Candidates: 12 crystals that contain molybdenum. Target formation energy: -0.324 eV/atom, within 0.010 eV/atom. Method: MS2 in VASP 6.6.1, one candidate at a time. Earlier calculations give the mean nearest-neighbour distance of each candidate:

```
candidate              mean nearest-neighbour distance (Å)
Ti2NbMoSi4 (Pmm2)                                   2.6132
MoAs (I4_1md)                                       2.5362
Ti2TaMoSi4 (Pmm2)                                   2.6101
CoMoSi (half-Heusler)                               2.3829
Ta3MoC4 (Pm-3m)                                     2.2129
TaMo (P4/nmm)                                       2.7523
MoN (WC type)                                       2.1785
Li2MoGeO6 (R-3)                                     1.9113
TaW2MoN4 (Amm2)                                     2.1757
Ta3Mo5 (Pmmm)                                       2.7414
CoCuMo6 (Pm-3)                                      2.4891
TaMo2 (P4/mmm)                                      2.7462
```

Earlier results cover crystals that contain molybdenum. In these, the formation energy is mostly higher where the mean nearest-neighbour distance is larger. The search uses this as a guide.

1. Candidate one is Ta3Mo5. Result: -0.121 eV/atom.
2. The value lies above the target. A candidate with a smaller mean nearest-neighbour distance is needed. Ti2NbMoSi4, at 2.6132 Å, gives -0.316 eV/atom.

This is the crystal that was looked for. The search took two runs.